The task is to find the biaxial strain in the (10-10) plane at which ZnS (P6_3mc) has a volume per atom of 19.84 Å³, within 0.02 Å³. The calculations use Stillinger-Weber in LAMMPS. The available settings are limited to -1, -0.5, 0, +0.5 and +1 %.

The first run, at 0 %, gives 19.75 Å³. So far the value is too low. It is known that stretching a crystal usually gives it more volume. This points to +0.5 % as the next setting. The result is 19.83 Å³. This lies within the tolerance. The search ends after two runs.